This report follows a search among 12 crystals that contain bismuth. The target is a formation energy of -2.29 eV/atom within 0.09 eV/atom, and we calculate each candidate with PBEsol in Quantum ESPRESSO 7.5. We already know the mean atomic mass of all candidates, as the following table shows.

```
candidate,structure,mean atomic mass (u)
CsNb2BiO7,P4/mmm,58
Ga2InBiO6,R3,56
GeBiSbS4,I-4m2,76
Sc2Ga3BiN6,P3m1,49
ZrWBi2O8,C2,68
KFe2BiAs,I4mm,87
Sr2TaBiO6,R-3,66
V2AlBiO8,P-1,39
RbK3Bi8,P-4m2,156
In5BiSb3P,R3m,118
TaNb3Bi2As2,Pmm2,128
Li2PbBiP,P4mm,92
```

The choice follows a trend from earlier results for crystals that contain bismuth: where the mean atomic mass is higher, the formation energy is mostly higher. For Sc2Ga3BiN6, the first candidate, we get -0.59 eV/atom. Too high. We therefore turn to V2AlBiO8, whose mean atomic mass is lower at 39 u, and obtain -2.27 eV/atom. With this result the crystal matches -2.29 eV/atom, and the search stops after two runs.